The question is at which biaxial strain in the (001) plane the in-plane stress of Li5GaTeN2 (P4/mmm) reaches -0.7 GPa, within 0.1 GPa. We answer it with PET-MAD-S 1.6 calculations in UPET. The settings we can actually compute are -1, -0.5, +0.5 and +1 %, and no others.

The first run, at -0.5 %, gives -0.3 GPa.

We are too high at the moment. We know that more stretching needs more tensile stress. That points to -1 %, which gives -0.7 GPa. That is within the tolerance, so the search stops here.